The mean nearest-neighbour distance of Ca3WO6 (P2_1/c) should come to 2.063 Å (tolerance 0.001 Å). The biaxial strain in the (001) plane is varied, and each setting is calculated with PBE in VASP. Runs can be done only at -0.8, 0, +0.8 and +1.6 %.

At 0 % the result is 2.057 Å. Current value too low. As stretching a crystal usually moves its atoms apart, +1.6 % is the setting to try now. It gives 2.069 Å.

A straight line through the last two runs reaches the target at about +0.80 %. The nearest available setting is +0.8 %, which gives 2.063 Å. Target reached, and the search ends after three runs.